Calculations with r2SCAN+D4 in VASP were run to find the pressure that brought the lattice parameter a of BiSbTe3 (P2/m) to 7.5106 Å within 0.0030 Å. Runs were restricted to 0, 0.5, 1 and 1.5 GPa.

The starting point was 1 GPa. The result was 7.4885 Å. The last result was too low. The next setting, 0 GPa, was chosen on the side indicated by the fact that pressure usually shortens the lattice parameters. It gave 7.5329 Å. The last two runs, joined by a straight line, indicated about 0.50 GPa. At 0.5 GPa, the closest available, the result was 7.5095 Å. The tolerance was met, and the search ended here.